This experiment determines, with PET-OMat-S in UPET 0.3.1, the pressure at which SrIBr (P4/nmm) has a lattice parameter a within 0.01 Å of 5.51 Å. Only the settings 0, 0.5, 1 and 1.5 GPa are available for the calculations.

The first run is made at 0.5 GPa and gives 5.47 Å. At this stage the result is too low, and pressure usually shortens the lattice parameters. Setting 0 GPa is therefore run next. It gives 5.51 Å. This meets the target of 5.51 Å within the tolerance, and the search stops here.